Among 9 crystals with the spinel structure, one with a maximum atomic spin moment of 3.99 μB, within 0.10 μB, is wanted. The calculations are done with PBE in VASP, candidate by candidate.

From earlier calculations, the candidates have the following values of volume per atom.

| candidate | volume per atom (Å³) |
|---|---|
| ZnNi2O4 | 10.14 |
| Cr2FeO4 | 10.57 |
| AlNi2O4 | 9.72 |
| CoRh2O4 | 11.20 |
| Al2CuO4 | 9.73 |
| Mn2CdS4 | 20.24 |
| Ni2CuO4 | 9.87 |
| MnCr2O4 | 10.82 |
| CdFe2O4 | 12.23 |

Earlier results for crystals with the spinel structure show that those with a larger volume per atom mostly have a larger maximum atomic spin moment. We use this to guide the choice of the next candidate.

We begin with ZnNi2O4. Its maximum atomic spin moment comes out as 0.79 μB. Too low. The next choice is CdFe2O4, with a larger volume per atom of 12.23 Å³, and it yields 3.92 μB. The search ends here, as this crystal matches what we were looking for.